**Searching crystals of space group Pm for a chosen formation energy**

There are 12 crystals of space group Pm to choose from. We want one whose formation energy is -0.5668 eV/atom, to within 0.0400 eV/atom. The formation energy is calculated for each candidate in turn, with VASP at the PBE+D3(BJ) level. For each candidate, the volume per atom is known from earlier calculations. The table lists these values.

```
candidate       volume per atom (Å³)
Nb3MoSe3S5                      19.2
TiSnTe2Se2                      26.7
NbW3Te4Se4                      22.3
YTaS6                           20.2
HfSnP2Br2                       24.6
TiSnSe2S2                       22.3
ReTeSe                          22.3
ZrHfMo2S8                       19.0
Bi2Sb2Te5S                      31.2
ZrTaTe3S                        25.3
GaInSe2                         26.7
Al2Ga2In4Se5S3                  25.8
```

For crystals of space group Pm, earlier results link volume per atom and formation energy. A larger volume per atom usually means a higher formation energy. The choice follows that link.

1. The first candidate is GaInSe2. Its formation energy comes out as -0.4931 eV/atom.
2. Above target. The next choice is Al2Ga2In4Se5S3, with a smaller volume per atom of 25.8 Å³. Its result is -0.5918 eV/atom.

This crystal matches the target within the tolerance. The search is done.